At which biaxial strain in the (001) plane does the volume per atom of CrFeCo2N4 (Cm) reach 9.301 Å³, within 0.005 Å³? I answer this with PBEsol calculations in VASP. In this workflow I am limited to the settings -1.5, -1, -0.5 and 0 %.

Starting at 0 %, I get 9.362 Å³. At this point the result was too high. It is known that stretching a crystal usually gives it more volume, so the next run used -1 % and gave 9.302 Å³. The search is complete after two runs, as the result falls within the tolerance.